The task is to find the pressure at which the density of AgW (CsCl type) reaches 14.85 g/cm³, within 0.03 g/cm³. PBE calculations in GPAW 26.7.0 provide the answer. The setup permits calculations at 0, 2, 4 and 8 GPa and at no other settings.

We start at 0 GPa and obtain 14.59 g/cm³. The current result is too low, and pressure raises the density. The search therefore tries 2 GPa next and obtains 14.73 g/cm³.

The straight line through the two latest runs hits the target at about 3.7 GPa. We take 4 GPa, the nearest setting, and obtain 14.87 g/cm³. The result lies within the tolerance, which ends the search after three runs.